# Crystals that contain sulfur screened for a target minimum direct gap

The goal is a minimum direct gap of 2.182 eV, within 0.060 eV, and the candidates are 11 crystals that contain sulfur. Calculations with r2SCAN in the unnamed plane-wave code are done for one candidate at a time. The table below lists the formation energy of every candidate, taken from earlier calculations.

| candidate | structure | formation energy (eV/atom) |
|---|---|---|
| Cd4Se3S | P3m1 | -0.774 |
| MgZn4SeS4 | R3m | -1.087 |
| Ca2CdHgS4 | P3m1 | -1.316 |
| HgSO4 | Pmn2_1 | -1.142 |
| Cd2HgSeS2 | Cm | -0.608 |
| Cd3SeS2 | Imm2 | -0.801 |
| Cd3Se2S | C2/m | -0.682 |
| CuSbS2 | Pnma | -0.337 |
| ZnCu2SiS4 | Pmn2_1 | -0.697 |
| Zr2As3S12N | Pm | -0.445 |
| CaTi2PbSO5 | Amm2 | -2.693 |

For crystals that contain sulfur, earlier results indicate that the minimum direct gap is mostly smaller where the formation energy is higher. The choice of candidates follows this trend.

A first calculation for HgSO4 gives a minimum direct gap of 2.438 eV. That is too high. A candidate with a higher formation energy is needed, so Cd3SeS2 (-0.801 eV/atom) comes next and gives 1.305 eV. A straight line through the last two results puts the target at a formation energy of about -1.065 eV/atom. Of the candidates left, MgZn4SeS4 comes nearest, at -1.087 eV/atom, and it gives 2.221 eV. This crystal meets the requirement, and the search ends here.